The task here is to find the pressure that brings the density of ZnPb2N2 (I4/mmm) to 10.2 g/cm³, with a tolerance of 0.1 g/cm³. The answer comes from calculations with PBEsol using GPAW 26.7.0. Calculations are available only at the following settings: 0, 2.5, 5 and 10 GPa.

At 0 GPa, the first calculation gives 9.5 g/cm³. The value so far is too low. Since pressure raises the density, the next setting should lie on the side this indicates, so we try 5 GPa. It gives 10.2 g/cm³. With this, the target of 10.2 g/cm³ is met within the tolerance, and the search is complete.